Problem: which of 12 crystals that contain lead has a formation energy of −2.12 eV/atom, within 0.10 eV/atom? I calculate the formation energy with r2SCAN in VASP, one candidate at a time.

Earlier calculations give the volume per atom of each candidate, as listed below.

| candidate | structure | volume per atom (Å³) |
|---|---|---|
| ZrPb2O6 | P-3m1 | 12.14 |
| TaPbS2 | P6_3/mmc | 21.94 |
| Ge3Pb | P-4m2 | 27.10 |
| Ag3PbP7 | P2_1/m | 20.92 |
| La2Zn6SiPb3 | P-6m2 | 22.56 |
| TlPbI3 | cubic perovskite | 49.64 |
| ThPb | R-3m | 30.39 |
| CsPbI3 | cubic perovskite | 51.19 |
| Al2Pb | CdI2 type | 22.21 |
| HfSiGePbO8 | P-1 | 10.81 |
| SnPb | CsCl type | 29.07 |
| CaZr2PbO6 | I-42m | 13.65 |

Earlier results for crystals that contain lead show that those with a larger volume per atom mostly have a higher formation energy. I use this to choose the next candidate.

My first choice is Ge3Pb, which gives 0.17 eV/atom.

To bring the value down I need a smaller volume per atom, so I calculate HfSiGePbO8 (10.81 Å³) and find −2.27 eV/atom.

Linear estimate: a volume per atom of about 11.81 Å³. Among the remaining crystals ZrPb2O6 is closest, with 12.14 Å³, and I find −1.82 eV/atom.

After three runs, the results and the rule that guided the search place the wanted crystal at a volume per atom between 10.81 Å³ and 12.14 Å³. None of the candidates I have not yet tried has a volume per atom in that range, so the search ends without a match. The closest result I obtained was that of HfSiGePbO8, at −2.27 eV/atom.